The aim here is to find the biaxial strain in the (0001) plane at which the minimum optical phonon frequency of Na2LiCuSe2 (P-6m2) reaches 39.2 cm⁻¹, to within 0.8 cm⁻¹. This was done with calculations using SevenNet-l3i5 in SevenNet 0.13.0. The calculations were limited to the settings -1, -0.5, 0, +0.5 and +1 %. Any answer therefore refers to one of these values rather than to a point in between.

The search began with a run at 0 %, giving 48.9 cm⁻¹. Since this is too high and a single run gives no direction, a second run followed at -1 %, giving 54.0 cm⁻¹. This moved away from the target, so I went in the opposite direction to +0.5 %, which gives 44.1 cm⁻¹. A straight line through the last two runs reaches the target at about +1.24 %. The nearest available setting is +1 %, which gives 38.6 cm⁻¹. This is close enough to 39.2 cm⁻¹ to meet the tolerance, and so the search ended.